Using PBEsol in VASP 6.6.1, we look for the biaxial strain in the (001) plane that brings the effective electron mass of Li2TiSiO5 (P4/nmm) to 2.094 mₑ, within 0.007 mₑ. We treat the settings as a discrete list: -0.75, 0, +0.75 and +1.5 %. A run at any value outside this list is not possible.

At 0 %, our first run yields 1.996 mₑ. We fall short of the target, but one point does not tell us which way to move. A second run at +0.75 % gives 2.041 mₑ. We fit a straight line to the last two runs and read off about +1.63 %. The run at +1.5 %, nearest to that, gives 2.092 mₑ. This result meets the target within the tolerance, and the search ends.

The following table gathers each of these runs in the sequence we performed them.

```
strain (%)	electron mass (mₑ)
0	1.996
0.75	2.041
1.5	2.092
```